Calculations with r2SCAN in VASP were used to find the strain along [001] under uniaxial stress at which the transverse strain of Hf2TiNbO8 (Cm) is −0.42 %, within 0.09 %. The setting can only take the values -2.4, -1.2, +1.2 and +2.4 %.

A first run at −1.2 % yields 0.45 %.

The value so far is too high. Since a crystal that is stretched in one direction usually shrinks across it, the next setting to try is +2.4 %, which gives −0.79 %.

From a linear estimate the target lies at about +1.3 %, so next is +1.2 %, the closest available. It gives −0.41 %.

The target was −0.42 %, and this result is within the tolerance, which ends the search.